A degree of spin polarisation near the Fermi level of 83.50 %, within 3.00 %, is sought among 12 crystals of space group P4/nmm. The degree of spin polarisation near the Fermi level of each candidate is obtained separately from a WC calculation in FLEUR MaX-R8.1. Before these calculations, each structure was relaxed with PBEsol. The mean atomic mass of every candidate is already known and is listed below.

| candidate | mean atomic mass (u) |
|---|---|
| TbCuAs2 | 93 |
| LaMnGe | 89 |
| CoCu | 61 |
| CoPdGe | 79 |
| MnAlGe | 52 |
| SmSbTe | 133 |
| FeNi | 57 |
| LaCoSi | 75 |
| Fe2As | 62 |
| CoRu | 80 |
| FeCo | 57 |
| Co2As | 64 |

Among crystals of space group P4/nmm, a higher mean atomic mass has generally gone together with a higher degree of spin polarisation near the Fermi level in earlier results, which helps to decide which candidate to try.

First to be calculated is CoCu, which comes out at 59.81 %.

That is too low, so a crystal with a higher mean atomic mass is chosen next: CoRu, whose mean atomic mass is 80 u. It gives 12.00 %.

For CoRu the result departed from the target against expectation, showing that the mean atomic mass is only part of the picture. The search carries on from here. Since the result lies below the target, the next candidate should have a higher mean atomic mass. The crystal SmSbTe, with 133 u, gives 81.96 %.

This meets the target of 83.50 % within the tolerance, so this crystal is the match, after three runs.